Which strain along [010] under uniaxial stress brings the density of ZrAlCu (Imma) to 6.163 g/cm³, give or take 0.005 g/cm³? Runs with EAM in LAMMPS settle it. The available runs cover -3, -1.5, 0, +1.5 and +3 % and nothing in between.

The search opens at 0 %, where the result is 6.125 g/cm³.

It is known that stretching a crystal usually lowers its density. With the current value too low, the search moves to -1.5 % and obtains 6.149 g/cm³.

A straight line through the last two runs reaches the target at about -2.4 %. The nearest available setting is -3 %, which gives 6.173 g/cm³.

None of the settings works. The target of 6.163 g/cm³ lies between the values from -3 % and -1.5 %, adjacent settings that both fall outside the tolerance. Of these, -3 % is closer, with 6.173 g/cm³. Interpolating linearly, the target corresponds to about -2.4 %.